Search for a minimum direct gap target among crystals of two elements

Problem: which of 11 crystals of two elements has a minimum direct gap of 4.5 eV within 0.1 eV? The minimum direct gap is calculated one candidate at a time with HSE06 in VASP 6.6.1.

The mean nearest-neighbour distance of each candidate is known from earlier calculations and is listed below.

```
candidate           mean nearest-neighbour distance (Å)
ZnSe (zinc blende)                                2.467
SnS2 (Fd-3m)                                      2.565
Mg2C3 (Pnnm)                                      1.668
Nb2O5 (C2/m)                                      1.843
Ag2Te (Cmcm)                                      2.707
MgS (P4_2/mnm)                                    2.430
CdP2 (Pna2_1)                                     2.297
InSb (zinc blende)                                2.833
GaO (Immm)                                        1.947
ZnTe (P6_422)                                     2.696
SrO (P6_3/mmc)                                    2.467
```

In earlier results for crystals of two elements, the minimum direct gap mostly falls as the mean nearest-neighbour distance rises: a larger mean nearest-neighbour distance goes with a smaller minimum direct gap. The candidates are chosen accordingly.

The first run, on ZnTe, yields 1.3 eV. The value is below the target, which calls for a smaller mean nearest-neighbour distance. Nb2O5, at 1.843 Å, gives 4.5 eV. With this result the crystal matches the target of 4.5 eV within the tolerance, and the search stops.